## Tuning the volume per atom of In2CO (P3m1) by share of In replaced by Al

The task in this entry is to find the share of In replaced by Al at which the volume per atom of In2CO (P3m1) comes to 10.7 Å³, with a tolerance of 0.3 Å³. I use PBEsol in VASP. I can only run calculations at the following settings: 0, 25, 50, 75 and 100 %.

The run at 0 % comes first and gives 16.4 Å³. The first run used a setting at one end of the available range, and its result was too high. Only the settings on one side of it are left, so I run 25 % next. It gives 15.3 Å³. I keep going the same way, to 50 %, since the last step did not go far enough. It yields 14.1 Å³. The last step went the right way but not far enough, so I go on to 75 %. It gives 12.4 Å³. That moved toward the target without reaching it. I continue in the same direction to 100 % and get 10.5 Å³. This meets the target of 10.7 Å³ within the tolerance, so no further run is needed. Exactly 10.7 Å³ would, by interpolation between the runs, lie at about 97.4 %.